Among 8 crystals of space group Fm-3m that contain nitrogen, one with a maximum zone-centre phonon frequency without LO shift of 388.4 cm⁻¹, within 1.0 cm⁻¹, is sought. Calculations use PBEsol in the unnamed plane-wave code, for one candidate at a time. The following table lists the bulk modulus of the candidates. All values come from earlier calculations.

```
candidate  bulk modulus (GPa)
Ca6PbBiN2                  57
Ca6AuSiN2                  61
Mg2Sc6N                    65
Y6Al2N                     66
Ca6BiSbN2                  61
Ca6SnBiN2                  59
Ca6SiSnN2                  60
Ca6SiBiN2                  61
```

Among crystals of space group Fm-3m that contain nitrogen, earlier results link a higher bulk modulus to a higher maximum zone-centre phonon frequency without LO shift in most cases. This guides the search. First comes Ca6BiSbN2. Its result is 417.1 cm⁻¹. Too high. The next candidate should have a lower bulk modulus. Ca6PbBiN2, at 57 GPa, gives 387.7 cm⁻¹. This meets the target of 388.4 cm⁻¹, so the search ends here.